Target: a band gap of 0.17 eV for ZrSe2 (CdI2 type), to within 0.01 eV, by varying the number of layers. Calculations were done with PBE+D3(BJ) in GPAW 26.7.0. We can carry out calculations at 1, 2, 3 and 5 layers, and at no other settings.

A first calculation at 3 layers yields 0.22 eV. The value lies above the target, so a second point at 5 layers was calculated to fix the direction. It gives 0.17 eV. Close enough to 0.17 eV, so the search is complete.